We search 10 crystals that contain germanium for one with a mean nearest-neighbour distance of 2.53 Å, within 0.02 Å, and calculate each candidate in turn with vdW-DF3-opt1 in Quantum ESPRESSO.

Below, each candidate comes with its known mean atomic mass.

| candidate | structure | mean atomic mass (u) |
|---|---|---|
| Ga4SiGeSe2 | I-4 | 67.19 |
| GeO2 | Pbca | 34.88 |
| GeSb2S4 | I-4m2 | 63.48 |
| Zr2TaGe6 | C222 | 88.80 |
| Ru2SiGe | P2_1 | 75.71 |
| Sc2GeTe | R-3m | 72.54 |
| ScGeBiTe4 | I-4m2 | 119.57 |
| MoGe2 | P6_222 | 80.40 |
| GeSb2Te4 | I-4m2 | 118.08 |
| ZrCoGe2 | P4/nmm | 73.85 |

We choose candidates using a trend from earlier results for crystals that contain germanium: where the mean atomic mass is higher, the mean nearest-neighbour distance is mostly larger.

1. Our first calculation, for GeSb2Te4, yields 2.99 Å.
2. Since the value is too high, we try MoGe2, which has a lower mean atomic mass (80.40 u). It gives 2.64 Å.
3. From the last two points, a straight line gave about 68.56 u for the mean atomic mass at the target. Ga4SiGeSe2, with 67.19 u, was nearest among those left and gave 2.43 Å.
4. A straight line through the last two results puts the target at a mean atomic mass of about 73.48 u. Of the crystals left, ZrCoGe2 comes nearest, with 73.85 u. It gives 2.54 Å.

The search therefore ends with this crystal as the one we are looking for.